Calculations with rev-vdW-DF2 in VASP 6.6.1 were run for GeS (Pnma) to find the number of layers giving an electron affinity of 3.79 eV, within 0.01 eV. Calculations were possible only at 1, 2, 3 and 4 layers, so the search was restricted to these settings.

The first run, at 1 layer, gave 3.54 eV. The first result, obtained at the end of the available range, was too low. Only one direction was left to search, and 3 layers was tried next. It gave 3.76 eV. That moved toward the target without reaching it, and we continued to 4 layers, which gave 3.80 eV. That result was close enough to 3.79 eV, so the search stopped after three runs.